We look for the biaxial strain in the (10-10) plane that brings the maximum zone-centre phonon frequency without LO shift of SiGe3 (R3m) to 408 cm⁻¹, allowing a tolerance of 1 cm⁻¹. The calculations use PET-OMAD-S in UPET. Calculations are available only at -3, -2, -1 and 0 %, so the answer has to be one of these settings.

We begin at 0 % and obtain 387 cm⁻¹. Too low at the outermost setting: the remaining candidates all lie on one side. Moving to -1 %, we obtain 393 cm⁻¹.

A straight line through the last two runs reaches the target at about -3.5 %. The nearest available setting is -3 %, which gives 407 cm⁻¹. The result is therefore acceptable and no further runs are needed.